## Finding the thickness of a film with (11-20) faces that gives GaAlP2 (P3m1) a target ionisation energy

At which thickness of a film with (11-20) faces does the ionisation energy of GaAlP2 (P3m1) reach 5.87 eV, within 0.01 eV? We answer this with a series of PBE calculations in Quantum ESPRESSO. Because the runs could be performed only at 3.9, 5.8, 7.8 and 9.7 Å, the search for the wanted value is restricted to these settings.

The search opens with a run at 9.7 Å, which gives 5.62 eV. With the first run at a limit of the range and its value too low, the search could move in one direction only. It turned next to 5.8 Å, and the result was 5.73 eV. The direction was right, the distance not yet sufficient, so the next run at 3.9 Å gives 5.87 eV. The value is therefore acceptable, and the search concludes after three runs in total.